## Finding the biaxial strain in the (001) plane at which Cs3ZnBr5 (I4/mcm) reaches a chosen density

For Cs3ZnBr5 (I4/mcm), the task is to find the biaxial strain in the (001) plane at which the density comes to 4.36 g/cm³, give or take 0.01 g/cm³. The runs were done with PBEsol in GPAW. Keep in mind that we can only run the calculations at -4.5, -3, -1.5 and 0 %, so the answer has to be one of those settings.

The first run, at 0 %, gives 4.21 g/cm³.
The current result is too low, and stretching a crystal usually lowers its density. Putting those two together, the next setting to try was -3 %. It gave 4.34 g/cm³.
The value moved toward the target, though not far enough. Going further, to -4.5 %, gives 4.40 g/cm³.
The search ends without a match. The target of 4.36 g/cm³ falls between the results for the neighbouring settings -4.5 % and -3 %, and both miss it by more than the tolerance. -3 % comes closest, with 4.34 g/cm³. Interpolating linearly, the target would be reached at roughly -3.5 %.